# Which of the crystals that contain sulfur has the required maximum zone-centre phonon frequency without LO shift?

We are given 12 crystals that contain sulfur and wish to find one whose maximum zone-centre phonon frequency without LO shift lies within 8 cm⁻¹ of 300 cm⁻¹. The maximum zone-centre phonon frequency without LO shift is computed for a single candidate at a time, with MACE-MPA-0 in MACE. For every candidate the mean atomic mass is known beforehand, as listed here.

| candidate | mean atomic mass (u) |
|---|---|
| Cd2Hg2TeS3 (P3m1) | 106.2 |
| Mg5SeS4 (R3m) | 32.9 |
| NaLiMn2S4 (Pm) | 33.5 |
| GeSeS (I2_12_12_1) | 61.2 |
| LiNbS3 (R3c) | 39.2 |
| CaBeSeS (P3m1) | 40.0 |
| LuTiSO6 (P312) | 39.0 |
| Mg3Cd3SeS5 (P3m1) | 54.1 |
| LiCuBi2S6 (R3) | 68.1 |
| Zr3HfS8 (Pm) | 59.1 |
| MgZn3S4 (P3m1) | 43.6 |
| Mg2ZnCdS4 (P4mm) | 44.3 |

In earlier results for crystals that contain sulfur, those with a higher mean atomic mass have mostly had a lower maximum zone-centre phonon frequency without LO shift, so we choose candidates with this in mind. The first candidate is Mg5SeS4, whose maximum zone-centre phonon frequency without LO shift comes out at 399 cm⁻¹. To bring the value down, we move to Mg2ZnCdS4, whose mean atomic mass of 44.3 u is higher. Its result is 301 cm⁻¹. This is the crystal we were looking for, so the search ends here.